## Selecting a crystal by band gap among crystals that contain aluminium

Target: a band gap of 1.889 eV within 0.080 eV. Candidates: 12 crystals that contain aluminium. Calculations: vdW-DF-cx, Quantum ESPRESSO, one at a time. The geometries used here come from a relaxation with PBE.

The mean atomic mass of each candidate is already known:

| candidate | structure | mean atomic mass (u) |
|---|---|---|
| AlGaIn2N4 | Pm | 47.8 |
| Al2In3Bi2As3 | R3m | 104.1 |
| Al4SbAs2P | P3m1 | 51.3 |
| AlInB2As4 | R3m | 57.9 |
| Al3InN4 | P-6m2 | 31.5 |
| AlGa3P4 | R3m | 45.0 |
| Al4SbPN2 | P3m1 | 36.1 |
| Al4Bi2SbP | P3m1 | 84.8 |
| AlP | wurtzite | 29.0 |
| Ti3AlN | Pm-3m | 36.9 |
| AlGaIn2N4 | P3m1 | 47.8 |
| GaAlN2 | Cm | 31.2 |

Trend for crystals that contain aluminium from earlier results: higher mean atomic mass, mostly smaller band gap. The candidates are chosen accordingly.

1. The first candidate is Al2In3Bi2As3. Its band gap: 0.000 eV.
2. The result falls short of the target. Next: AlInB2As4, whose mean atomic mass is lower (57.9 u). Result: 0.000 eV.
3. Below the target, so the choice moves to a lower mean atomic mass. AlP (29.0 u) gives 1.913 eV.

The target is 1.889 eV, and this crystal meets it. Total: three runs.